## Screening crystals that contain phosphorus for a specified Debye temperature

To find a crystal with a Debye temperature of 241.41 K, within 5.00 K, among 10 crystals that contain phosphorus, the candidates are calculated successively with PET-MAD-S 1.6 in UPET 0.3.1.

The candidates, together with their mean nearest-neighbour distances from earlier calculations, are listed below.

```
candidate	structure	mean nearest-neighbour distance (Å)
In3SbP2	P3m1	2.5937
In4P3N	P-43m	2.3535
Al2Ga2Bi2SbP	C2	2.5292
Zn2Ge2SbAsP2	P1	2.4000
AlGaIn4P6	Cm	2.4682
In3SbAsP	P3m1	2.6280
Al3As2P	Imm2	2.4051
In3As2P	Imm2	2.5864
Al2InAsP2	Cm	2.4102
Al2InAsP2	P3m1	2.4250
```

For crystals that contain phosphorus, earlier results suggest that a larger mean nearest-neighbour distance usually accompanies a lower Debye temperature, and the candidates are chosen with this in mind.

The first calculation, for Al2InAsP2 (P3m1), gives a Debye temperature of 368.70 K. This result is too high, so a crystal with a larger mean nearest-neighbour distance is taken next: In3SbP2, with a mean nearest-neighbour distance of 2.5937 Å. It gives 243.32 K. The result matches the target of 241.41 K, so this crystal is the one sought.